Adjusting the biaxial strain in the (001) plane to reach a target mean nearest-neighbour distance in BN (zinc blende)

For BN (zinc blende), we want to find the biaxial strain in the (001) plane at which the mean nearest-neighbour distance comes to 1.5698 Å, within 0.0020 Å. We answer this with calculations using PBE in VASP. To answer this, we work with a short list of settings: -2, -1, 0, +1 and +2 %. No other settings can be used for the runs.

The first run, at −2 %, gives 1.5537 Å. The value so far is too low. We know that stretching a crystal usually moves its atoms apart, so the next setting should lie on the side this points to. We try 0 %, which gives 1.5699 Å.

This is close enough to the target of 1.5698 Å, so the search ends after two runs. If we want exactly 1.5698 Å, interpolating between the runs gives a setting of about −0.01 %.